Target: an in-plane stress of -0.853 GPa for Pd2Se3S (P2_1), within 0.100 GPa. The biaxial strain in the (001) plane is varied, and each run is calculated with rev-vdW-DF2 in VASP 6.6.1. Results can be obtained for -1.5, -0.75, +0.75 and +1.5 %, but not for intermediate or other settings.

We start at -1.5 % and obtain -1.536 GPa.

The result so far is too low. The search continues on the side indicated by the fact that more stretching needs more tensile stress, with -0.75 % giving -0.907 GPa. This lies within the tolerance, and the search is complete.